# Locating the biaxial strain in the (0001) plane at which NiAgAsCl (R3m) attains a required Fermi velocity

At which biaxial strain in the (0001) plane does the Fermi velocity of NiAgAsCl (R3m) come to 3.133 ×10⁵ m/s within 0.006 ×10⁵ m/s? This was determined from a series of PBE calculations performed with GPAW 26.7.0. Runs are available at -0.8, 0, +0.8 and +1.6 % and at no other settings.

The initial setting of 0 % results in 3.179 ×10⁵ m/s.

The value exceeds the target. To establish the direction of change, we ran a second calculation at −0.8 %, which yields 3.223 ×10⁵ m/s.

The last two values, joined by a straight line, point to about +0.84 %. Since +0.8 % is the closest available setting, it was used next and gives 3.137 ×10⁵ m/s.

With the target of 3.133 ×10⁵ m/s now matched within the tolerance, the search ends after three runs.